The question is which of 10 crystals that contain rubidium comes within 0.10 eV of a minimum direct gap of 1.94 eV. Calculations with PBE in Elk check one candidate at a time. A prior relaxation with PBEsol supplies the structures used here. The mean atomic mass of each candidate, known beforehand, appears below.

| candidate | mean atomic mass (u) |
|---|---|
| Rb2Se (antifluorite) | 83.3 |
| RbAu3Se2 (P-3m1) | 139.1 |
| CsRbH2 (R-3m) | 55.1 |
| CsRbClF (P4/mmm) | 68.2 |
| RbF (rock salt) | 52.2 |
| Rb2O (antifluorite) | 62.3 |
| RbSnI3 (cubic perovskite) | 117.0 |
| Rb2Pd3S4 (Fmmm) | 68.7 |
| Rb2S (P6_3/mmc) | 67.7 |
| Rb2Te (antifluorite) | 99.5 |

The choice follows a trend seen in earlier results for crystals that contain rubidium. Those with a higher mean atomic mass mostly have a smaller minimum direct gap.

The search begins with RbSnI3, whose minimum direct gap is 0.17 eV.

The result stays under the target. The next candidate, Rb2Se, has a lower mean atomic mass (83.3 u) and gives 2.26 eV.

Since the value is too high, we choose Rb2Te, whose mean atomic mass is higher at 99.5 u. Its result is 2.23 eV.

After three runs, no candidate remains in the expected range. Judging by the results and the rule behind the search, the wanted crystal should have a mean atomic mass between 99.5 u and 117.0 u. No untried crystal lies there. The closest result comes from Rb2Te, with 2.23 eV.